Screening of point defects in crystals that contain nitrogen for a target change in volume per atom

The question addressed was which of 13 point defects in crystals that contain nitrogen attains a change in volume per atom of -3.087 %, within 0.200 %. The change in volume per atom was calculated successively for single candidates, using PET-OMat-S with UPET. Values of distance to the site's neighbours from earlier calculations are collected below for all candidates.

```
candidate  crystal structure                      defect  mean distance to neighbours (Å)
Sc2AlGaN4                I-4                      10% Pb                            2.222
VMoN2                   P3m1                    12.5% Fe                            2.129
AlGa7N8                   Cm  Si-doped, cell of 48 atoms                            2.249
Ga2InN3               P6_3mc  Fe-doped, cell of 36 atoms                            2.039
NaSnN                 P6_3mc  In-doped, cell of 24 atoms                            2.275
YSc3In3N7                R3m                     4.76% O                            2.414
Ti5NbN6                P-3m1  Zr-doped, cell of 48 atoms                            2.239
InAlN2                    Cm                    16.7% Cd                            2.256
GaIn3N4                 P3m1   O-doped, cell of 32 atoms                            2.172
GeSn2N4                   Pm   C-doped, cell of 28 atoms                            2.106
Nb4WCN4                 P3m1   P-doped, cell of 40 atoms                            2.364
YSc2AlN4                P2/m  Zr-doped, cell of 32 atoms                            2.230
AlGaInN3                  Cm  Si-doped, cell of 36 atoms                            1.806
```

Since, for point defects in crystals that contain nitrogen, a larger distance to the site's neighbours has mostly been accompanied by a larger change in volume per atom in earlier results, candidates are chosen with this in view. A first calculation for VMoN2 with 12.5% Fe gave 0.179 %. The value exceeds the target. Accordingly, Si-doped AlGaInN3, whose distance to the site's neighbours is smaller at 1.806 Å, was calculated next and yielded -2.957 %. The target of -3.087 % is thus met within the tolerance, and the search is concluded after two runs.